At which biaxial strain in the (001) plane does the strain normal to the plane of LiAl (Fd-3m) reach 0.88 %, within 0.20 %? Calculations with r2SCAN in the unnamed code are used to answer this. Calculations are available at -2, -1, +1 and +2 % and at no other settings.

The search opens with a run at +1 %, which gives -1.01 %. So far the result is too low. It is known that a crystal that is stretched in a plane usually gets thinner across it, and this points the search toward -2 %. The value there is 1.82 %. A linear estimate from the last two results puts the target near -1.0 %. The closest setting that can be used is -1 %, where the result is 0.98 %. Here the result agrees with the target of 0.88 % to within the tolerance, and the search closes after three runs.